The aim was to find, among 10 crystals that contain nickel, one whose maximum atomic spin moment is 4.06 μB to within 0.05 μB, calculating candidates one after another with PBE in VASP 6.6.1.

Earlier calculations give the density of states near the Fermi level of each candidate, listed below.

```
candidate         DOS within 0.2 eV of the Fermi level (states/eV per atom)
Co2NiAg (P4mm)                                                        1.043
InCo2Ni (I4/mmm)                                                      1.353
FeCo2Ni (C2/m)                                                        1.067
Co3Ni2Pd2 (I4mm)                                                      1.315
Mn2Ni (I4/mmm)                                                        1.413
Co4Ni3Cu (P-4m2)                                                      1.115
Co5NiRu (Cm)                                                          1.439
Co3Ni2Pd2 (R3m)                                                       1.329
Mn2NiAuBi2 (R3m)                                                      0.245
Fe5NiGeSn (Amm2)                                                      0.675
```

The choice is guided by earlier results for crystals that contain nickel, in which a higher density of states near the Fermi level mostly came with a smaller maximum atomic spin moment.

1. The search began with InCo2Ni, with a result of 1.46 μB.
2. This is too low, so we turned to a crystal with a lower density of states near the Fermi level: Mn2NiAuBi2, whose density of states near the Fermi level is 0.245 states/eV per atom, gives 4.09 μB.

That is close enough to the target, 4.06 μB, and the search ends with this crystal after two runs.